Which of 15 crystals of space group Fm-3m has a minimum direct gap of 3.68 eV, within 0.10 eV? The minimum direct gap is calculated with HSE06@PBE in GPAW, one candidate at a time. Before these calculations, all structures had been relaxed with r2SCAN. For each candidate, the mean atomic mass is known in advance. The table lists it.

| candidate | mean atomic mass (u) |
|---|---|
| Cs2PtI6 | 135.8 |
| Cs2PtCl6 | 74.8 |
| Ba3WO6 | 69.2 |
| Na2PtH6 | 27.5 |
| Cs2NaYCl6 | 59.0 |
| NaLaSn2O6 | 49.5 |
| Ca2ZrPbO6 | 47.5 |
| K2NaAsCl6 | 38.9 |
| Sr2NbInO6 | 47.9 |
| SrSn2PbO6 | 62.8 |
| Cs2PtBr6 | 104.5 |
| K3LaBr6 | 73.6 |
| K2AgSbI6 | 106.9 |
| ZrSnPb2O6 | 72.0 |
| Li2TaNbO6 | 38.4 |

Among crystals of space group Fm-3m, a higher mean atomic mass has mostly gone with a smaller minimum direct gap in earlier results. The search uses this as a guide.

1. The search starts with K2AgSbI6, which gives 2.03 eV.
2. The value is too low. The candidate ZrSnPb2O6 has a lower mean atomic mass, 72.0 u, and its result is 3.67 eV.

With this result inside the tolerance, the crystal is identified and the search is complete after two runs.